## Tuning the effective electron mass of Ga3AsP2 (Cmc2_1) by share of Ga replaced by In

This search looks for the share of Ga replaced by In that brings the effective electron mass of Ga3AsP2 (Cmc2_1) to 0.067 mₑ. A deviation of up to 0.002 mₑ is accepted. All runs use r2SCAN in GPAW. The crystal structures were relaxed beforehand with PBEsol. Calculations could be carried out at 16.7, 66.7, 83.3 and 100 % and at no other settings.

We begin at 100 %. The result is 0.060 mₑ. Since the first setting lies at one end of the range, a result that is too low leaves only one side open. The search moves to 66.7 %. This run gives 0.078 mₑ. A linear estimate from the last two points puts the target near 87 %. We run at 83.3 %, the closest setting available. The result is 0.071 mₑ. Neither 83.3 % nor 100 % gives a result within the tolerance. Their results lie on opposite sides of the target of 0.067 mₑ. The closest value is 0.071 mₑ, from 83.3 %. Linear interpolation between them gives approximately 89 %.